This brief records a search for the share of Cl replaced by I that brings the longitudinal speed of sound of CsCl (CsCl type) to 2.45 km/s, to within 0.03 km/s, using PBE as implemented in SIESTA. The runs were restricted to 0, 25, 50, 75 and 100 %, and no other settings can be evaluated.

At 50 %, the initial calculation yields 2.59 km/s. The first value lies above the target. To determine which way to proceed, a second calculation is made at 25 %, giving 2.71 km/s. The straight line through the previous two results meets the target at about 79 %. Taking the nearest available setting, 75 %, the value obtained is 2.44 km/s. This lies within the tolerance, and the search ends here.